### Formation energy among crystals of space group P6_3/mmc that contain carbon

Among 11 crystals of space group P6_3/mmc that contain carbon, one is sought whose formation energy equals -0.48 eV/atom to within 0.05 eV/atom. Candidates are calculated in turn with PBEsol, using GPAW.

Previous calculations have established the mean nearest-neighbour distance of all candidates. The values are collected in the table that follows.

```
candidate  mean nearest-neighbour distance (Å)
Zr2CS                                     2.39
ScMoC2                                    2.18
Ti2TaAlC2                                 2.23
Nb4AlC3                                   2.27
Cr2GaC                                    2.12
TaAl2C2                                   2.08
Ti2CS                                     2.23
Cr2GeC                                    2.11
Zr2SeC                                    2.43
Hf2CS                                     2.37
Ti2InC                                    2.33
```

For crystals of space group P6_3/mmc that contain carbon, previous results indicate that the formation energy is mostly lower where the mean nearest-neighbour distance is larger. The choice of the next candidate is based on this trend.

The search begins with Cr2GeC. Its formation energy is calculated to be -0.16 eV/atom.

The value lies above the target. The search therefore turns to ScMoC2, whose mean nearest-neighbour distance of 2.18 Å is larger, and obtains -0.46 eV/atom.

Since this result is within the tolerance, the crystal in question is the one looked for.